Matching a wanted minimum direct gap within crystals that contain tellurium

The aim is to find which of 10 crystals that contain tellurium has a minimum direct gap of 1.047 eV to within 0.060 eV. Candidates are taken one at a time and calculated with PBEsol in the unnamed plane-wave code. The candidates and their formation energy, as known from earlier calculations, are these:

| candidate | structure | formation energy (eV/atom) |
|---|---|---|
| Zn5Cd2Te6S | R3m | -0.40 |
| Cs5AgTe3 | P-62m | -0.81 |
| Mg2Cd2HgTeSe4 | C2 | -0.69 |
| Cd5HgTe6 | P3m1 | -0.34 |
| YCuTe2 | I-42d | -0.63 |
| Zn4Te2SeS | P3m1 | -0.52 |
| Mg4Te3S | Cm | -0.94 |
| Zn2Cd3Te5 | R3m | -0.37 |
| GeSnTe2 | R3m | -0.19 |
| Mg3ZnTe4 | P-43m | -0.71 |

In crystals that contain tellurium, as earlier results show, the minimum direct gap mostly decreases as the formation energy becomes higher. This served as our guide in the search.

The first candidate is Mg4Te3S, and its minimum direct gap comes out as 1.824 eV. The result is above the target. We therefore pick YCuTe2, whose formation energy is higher at -0.63 eV/atom, and obtain 1.192 eV. A straight-line estimate through the latest two results gives a formation energy of about -0.56 eV/atom. Of the candidates not yet calculated, Zn4Te2SeS lies nearest, at -0.52 eV/atom, and yields 0.444 eV. It is worth recording how this search ended. The runs completed so far, read alongside the search rule, indicate that the crystal we are looking for should have a formation energy between -0.63 eV/atom and -0.52 eV/atom. None of the remaining candidates lies in that window, so the search closes without a result. Of the crystals computed, YCuTe2 came closest, with 1.192 eV.